At which biaxial strain in the (110) plane does Zr2HfNbO8 (P-4m2) reach a density of 7.54 g/cm³, within 0.02 g/cm³? We determine this by PBEsol calculations with Quantum ESPRESSO. In this protocol, the allowed settings are fixed to -3, -2, -1 and 0 %. Intermediate settings cannot be run.

Run 1 is made at 0 %. Result: 7.44 g/cm³.

Known from physics: stretching a crystal usually lowers its density. With the current value too low, the search moves to -2 % and obtains 7.67 g/cm³.

A straight line through the two latest points gives about -0.9 %. We run the nearest available setting, -1 %, and get 7.55 g/cm³.

The target is reached within the tolerance after three runs, and the search is complete.